We sought the biaxial strain in the (001) plane at which the Fermi velocity of TiRu (CsCl type) reached 6.528 ×10⁵ m/s to within 0.010 ×10⁵ m/s, using PBEsol calculations in GPAW. Runs were possible only at -0.5, 0, +0.5 and +1 %.

The first run, at 0 %, gave 6.599 ×10⁵ m/s. The value was above the target, and the direction was not yet known, so we tried -0.5 % next. This gave 6.652 ×10⁵ m/s. A linear estimate from the last two runs put the target near +0.67 %, so we ran at +0.5 %, the closest setting available. It gave 6.534 ×10⁵ m/s. It was within the tolerance, so the search stopped there.